**Finding the biaxial strain in the (0001) plane at which SiC (R3m) reaches a target mean nearest-neighbour distance**

For SiC (R3m), which biaxial strain in the (0001) plane brings the mean nearest-neighbour distance to 1.883 Å? We accept a result within 0.001 Å. Calculations are done with PET-OMat-S, using UPET. Runs are possible only at -1.6, -0.8, 0, +0.8 and +1.6 %.

The search begins at 0 %, where the value is 1.895 Å. We try -1.6 % next, because the value is too high and stretching a crystal usually moves its atoms apart. The run gives 1.872 Å. A straight line through the last two runs reaches the target at about -0.83 %. The nearest available setting is -0.8 %. It gives 1.883 Å. Close enough. The search stops after three runs.

Table of runs, in the order made:

```
strain (%)  mean nearest-neighbour distance (Å)
0                                         1.895
-1.6                                      1.872
-0.8                                      1.883
```